Matching a target Young's modulus within crystals of space group P-1

The question is which of 16 crystals of space group P-1 has a Young's modulus of 31 GPa, within 6 GPa. The Young's modulus is calculated with MACE-MPA-0+D3(BJ) in MACE 0.3.16, one candidate at a time.

Input data: the volume per atom of each candidate, from earlier calculations.

| candidate | volume per atom (Å³) |
|---|---|
| Na2ZnSnO4 | 11.6 |
| MnReS4 | 17.5 |
| HgSbS3 | 25.2 |
| In2SeS | 24.9 |
| In8SiGeO16 | 13.4 |
| TeSe3O12 | 10.9 |
| Sb4Te3Se3 | 29.3 |
| Ga8GeSnO16 | 11.5 |
| Ga2Ge4O11 | 14.8 |
| LiBH8O7 | 7.9 |
| HfSi2GeO8 | 9.3 |
| AsP2H5O10 | 9.9 |
| Sb2Te2Se | 29.8 |
| H5SeC9ClO | 12.0 |
| Mg2ZnCdCl8 | 22.4 |
| Al2Ge4O11 | 14.0 |

For crystals of space group P-1, earlier results link the volume per atom to the Young's modulus. A larger volume per atom mostly means a lower Young's modulus. Candidates are chosen accordingly. The first calculation is for Ga8GeSnO16. The result is 176 GPa. Too high. The next pick is Mg2ZnCdCl8, whose volume per atom is larger, at 22.4 Å³. It gives 40 GPa. Linear estimate: volume per atom of about 23.1 Å³. Nearest remaining candidate: In2SeS, at 24.9 Å³. Result: 48 GPa. In2SeS did not bring the result closer. The volume per atom is only a rough guide. Since the value is too high, HgSbS3 follows. Its volume per atom of 25.2 Å³ is larger. The calculation gives 33 GPa. This crystal matches the target of 31 GPa. The search is complete after four runs.